In this exercise, the longitudinal speed of sound of 10 crystals that contain bromine is calculated one at a time with PET-MAD-S 1.6 in UPET 0.3.1 until one comes within 0.1 km/s of 2.1 km/s.

Before starting, look at the volume per atom of the candidates, which earlier calculations provide:

```
candidate,volume per atom (Å³)
Th2BrN2Cl (P4mm),20.6
NaBr (rock salt),26.3
CsRbBr2 (R-3m),45.2
NbGaBr6 (R-3),31.5
KLi3Tl2I3Br3 (Cm),31.1
CuAg3Br4 (P-43m),28.2
Cs3IBr2 (P-6m2),51.5
Na3LiAgBr2Cl3 (Imm2),22.5
CuAgBr2 (P-4m2),26.1
Zr2Ge2PBr (P4mm),19.0
```

To pick the next candidate, we use a trend seen in earlier results for crystals that contain bromine: a larger volume per atom mostly comes with a lower longitudinal speed of sound. The first candidate is Zr2Ge2PBr, with a longitudinal speed of sound of 5.4 km/s. Since the result is too high, we pick a crystal with a larger volume per atom, namely Cs3IBr2 (51.5 Å³), and get 2.1 km/s. Since the result lies within the tolerance, the search is over and this crystal is the one sought.